We search for the biaxial strain in the (0001) plane that brings the mean nearest-neighbour distance of Zr3NbC4 (R-3m) to 2.304 Å ± 0.002 Å, using PET-OMat-S in UPET 0.3.1. No settings other than -1, 0, +1 and +2 % can be run.

Starting from 0 % gives 2.316 Å.

The current value is too high. It is known that stretching a crystal usually moves its atoms apart. Accordingly, -1 % comes next and yields 2.305 Å.

That matches the target of 2.304 Å within the tolerance, and the search stops here.